# Matching a set work function among films with (10-10) faces

Goal: find which of 12 films with (10-10) faces has a work function of 3.85 eV, within 0.08 eV. The work function is calculated for one candidate at a time with PBEsol in VASP. The candidates, with mean nearest-neighbour distance as known from earlier calculations:

| candidate | crystal structure | film | mean nearest-neighbour distance (Å) |
|---|---|---|---|
| Pt2Te3S(10-10) | – | 14 Å, S at the surface | 2.58 |
| Zr(10-10) | hcp | 11.0 Å | 3.11 |
| BaMg2(10-10) | P6_3/mmc | 11.3 Å | 3.30 |
| SrAg4Sb2(10-10) | R-3m | 5.4 Å | 2.80 |
| GaCuAuSn(10-10) | – | 7 Å, Ga at the surface | 2.56 |
| ZnGeN2(10-10) | R-3m | 4.3 Å | 1.93 |
| Cr3NiSb4(10-10) | P-3m1 | 3.4 Å | 2.50 |
| InAuO2(10-10) | R-3m | 3.8 Å | 2.01 |
| ZnAl2(10-10) | CdI2 type | 9.7 Å | 2.69 |
| CoNi2Si6(10-10) | P-3m1 | 6.5 Å | 2.28 |
| AuPt(10-10) | R-3m | 5.7 Å | 2.70 |
| ZrRuP(10-10) | P-62m | 11.1 Å | 2.50 |

The choice follows earlier results for films with (10-10) faces: those with a larger mean nearest-neighbour distance mostly have a smaller work function. Starting with Pt2Te3S(10-10): 5.49 eV. Since the value is too high, BaMg2(10-10) is tried next for its larger mean nearest-neighbour distance of 3.30 Å. It gives 2.47 eV. Linear estimate from the last two results: a mean nearest-neighbour distance of about 2.97 Å. Next is Zr(10-10) (3.11 Å), the closest left, with 3.88 eV. That matches the target of 3.85 eV within the tolerance. Search done after three runs.